To identify the strain along [110] under uniaxial stress giving a density of 4.468 g/cm³ (tolerance 0.007 g/cm³) for ScN (rock salt), we performed PBEsol calculations in Quantum ESPRESSO at several settings. Runs are available at -2.4, -1.2, 0, +1.2 and +2.4 % and at no other settings.

At +1.2 %, the calculated value is 4.367 g/cm³. The current value is too low. As stretching a crystal usually lowers its density, the appropriate next setting is 0 %, and this yields 4.400 g/cm³. A straight line through the last two runs reaches the target at about -2.5 %. The nearest available setting is -2.4 %, which gives 4.467 g/cm³. This lies within the tolerance, and the search ends here.

The following table gives every run mentioned above, in the sequence in which the runs were carried out.

| strain (%) | density (g/cm³) |
|---|---|
| 1.2 | 4.367 |
| 0 | 4.400 |
| -2.4 | 4.467 |